### Tuning the band gap of AlGa4AsP4 (Cm) by share of Ga replaced by In

To find the share of Ga replaced by In at which the band gap of AlGa4AsP4 (Cm) comes to 1.01 eV within 0.03 eV, we ran LDA calculations in CP2K 2026.2. Calculations could be set up at 0, 25, 50, 75 and 100 % and at no other settings.

We started at 0 %, which gave 1.38 eV. After the first run at the end of the range gave too high a value, the only settings left were on one side of it. We ran 25 % next. The result was 1.34 eV. The step had been in the right direction but too small. A run further on, at 75 %, gave 0.82 eV. A straight line through the last two runs reached the target at about 57 %. The nearest available setting was 50 %, which gave 1.02 eV. It lay within the tolerance, and the search stopped there.